We look for the pressure that brings the band gap of K2NiF4 (I4/mmm) to 2.44 eV within 0.01 eV, calculating with r2SCAN+rVV10 in the unnamed code. Within this protocol, a run can be made at each of 0, 0.3, 0.7, 1.5, 3, 5, 7.5 and 10 GPa, and at no setting outside this list.

At 5 GPa, the starting point, the calculation gives 2.33 eV. The value is too low so far. To learn how it responds, the next run is at 3 GPa, giving 2.40 eV. The last two runs, joined by a straight line, point to roughly 1.86 GPa. The closest setting that can be used is 1.5 GPa, and it yields 2.45 eV. With this the target of 2.44 eV is met within the tolerance, and the search is complete.

All runs of this procedure are summarised in the following table, in chronological order.

| pressure (GPa) | band gap (eV) |
|---|---|
| 5 | 2.33 |
| 3 | 2.40 |
| 1.5 | 2.45 |